## Screening crystals that contain antimony by effective hole mass

Of 9 crystals that contain antimony, we looked for one with an effective hole mass of 0.434 mₑ to within 0.060 mₑ, calculating the effective hole mass with vdW-DF-C09 in SIESTA 5.4.2 for one candidate at a time. Values of band gap for all candidates were already available from earlier calculations:

```
candidate,band gap (eV)
Sc2GeSb2Se7 (P-3m1),0.481
Ga6SbAsP4 (C222),0.712
ScGe2SbTe5 (P3m1),0.351
LiSbSeO (R3m),1.341
Ge2Sb2Te4S (R3m),0.316
ScGe2SbSe5 (P3m1),0.582
K4AgAuSb2 (C2/m),1.133
Li2TaSbO6 (R-3),2.615
ScGe2SbS5 (P3m1),0.631
```

The choice was guided by earlier results for crystals that contain antimony: a larger band gap mostly went with a larger effective hole mass. For the first candidate, ScGe2SbTe5, the effective hole mass came out as 0.086 mₑ. This was too low, so the next candidate had a larger band gap: ScGe2SbS5, at 0.631 eV. It gave 0.559 mₑ. A straight line through the last two results put the target at a band gap of about 0.557 eV. Of those left, ScGe2SbSe5 came nearest, at 0.582 eV, and gave 0.406 mₑ. It met the target of 0.434 mₑ, so no further crystals were examined.